The question for Zr2Ga (I4/mcm) is at which share of Zr replaced by Hf its formation energy reaches −0.54 eV/atom, within 0.01 eV/atom. We are answering it with r2SCAN calculations in VASP 6.6.1. Runs are only possible at 0, 25, 50, 75 and 100 %.

We started at 50 % and got −0.50 eV/atom. Since the value is too high and one run can't show the direction, we checked 100 % as well, which gives −0.47 eV/atom. The value moved away from the target, so the next run is on the other side, at 25 %, giving −0.52 eV/atom. Since the last step was in the right direction but too short, we pushed on to 0 %, which gives −0.54 eV/atom. This is close enough to the target of −0.54 eV/atom, and we stop after four runs.

The runs above are summed up in the table that follows, in the order we ran them.

```
share replaced (%)  formation energy (eV/atom)
50                                       −0.50
100                                      −0.47
25                                       −0.52
0                                        −0.54
```